For MgAg2SiS4 (I-4), the biaxial strain in the (001) plane is varied until the volume per atom comes to 21.44 Å³ within 0.02 Å³. Method: PBEsol, program: Quantum ESPRESSO. Calculations can be carried out at 0, +1.5, +3 and +4.5 % and at no other settings.

The search begins at 0 %, which gives 21.06 Å³.

The value so far is too low. Since stretching a crystal usually gives it more volume, the next setting was taken on the side this indicates: +3 %, which gave 21.35 Å³.

The last two runs, joined by a straight line, put the target near +3.9 %. At +4.5 %, the nearest available setting, 21.45 Å³ is obtained.

The result lies within the tolerance of the target, so the search was ended after three runs.